Calculations at the BEEF-vdW level in VASP were used to locate the strain along [110] under uniaxial stress at which ZnGa2O4 (spinel) attains a volume per atom of 10.96 Å³, to within 0.01 Å³. Runs can be carried out only at -1.5, 0, +1.5 and +3 %, with no intermediate settings.

The first run, at 0 %, gives 10.89 Å³.

With the current value too low, the choice of the next setting follows from the fact that stretching a crystal usually gives it more volume. Accordingly, +1.5 % is calculated next and yields 10.96 Å³. This value is within the tolerance, so the search ends after two runs.